To determine which of 11 crystals that contain sulfur has a band gap of 2.477 eV (tolerance 0.100 eV), successive PBE0@PBE calculations were performed in GPAW, one candidate at a time. Prior to these calculations, all structures were relaxed with PBE. The mean atomic mass, which is already known for every candidate, is listed below.

| candidate | mean atomic mass (u) |
|---|---|
| SiGeSnS6 (Cc) | 45.75 |
| Al2S3 (P6_1) | 30.03 |
| InAgTeS (Cc) | 95.59 |
| Zn2CdS3 (I-4m2) | 56.56 |
| Al6Cd4SO12 (I-43m) | 36.33 |
| Zr3HfS8 (P-4m2) | 59.05 |
| LiTaS3 (R3c) | 56.81 |
| Y3BePS4 (P-43m) | 48.33 |
| Zn2GeSnS6 (R3) | 51.45 |
| HfS2 (P2_1/c) | 80.87 |
| Zn4SeS3 (P3m1) | 54.58 |

The selection relied on a trend seen in earlier results for crystals that contain sulfur, in which a higher mean atomic mass usually accompanies a smaller band gap. The search started with Zn2CdS3, yielding 3.282 eV. With the result above the target, the search moved to Zr3HfS8, whose mean atomic mass is higher at 59.05 u, and obtained 2.634 eV. The result lies above the target. The next candidate, HfS2, has a higher mean atomic mass (80.87 u) and gave 2.521 eV. As the value lies within the tolerance, this is the crystal sought, found after three runs.